# Selecting a crystal by density from a set of crystals of space group P4_2/mnm

Which of 16 crystals of space group P4_2/mnm has a density of 3.048 g/cm³, to within 0.300 g/cm³? We calculate the density for one candidate at a time, using r2SCAN in VASP. For each candidate we already know the mean atomic mass, as shown in the following table.

| candidate | mean atomic mass (u) |
|---|---|
| HfO2 | 70 |
| TaO2 | 71 |
| Ga3Ir | 100 |
| MnF2 | 31 |
| Ta2Al | 130 |
| BeO | 13 |
| HgS | 116 |
| Ba3Si4 | 75 |
| Fe2TeO6 | 37 |
| Nb2WO6 | 52 |
| CuBi2O6 | 64 |
| SiO2 | 20 |
| SiC | 20 |
| Ta2ZnO6 | 58 |
| Ta2PtO6 | 73 |
| AsO2 | 36 |

For crystals of space group P4_2/mnm, earlier results indicate that mean atomic mass and density mostly rise together: those with a higher mean atomic mass tend to have a higher density. We let this steer the search.

1. The search opens with AsO2, whose density is 5.444 g/cm³.
2. This is too high, so we turn to a crystal with a lower mean atomic mass: BeO, whose mean atomic mass is 13 u. It gives 2.908 g/cm³.

The result meets the condition, so this is the crystal sought, found after two runs.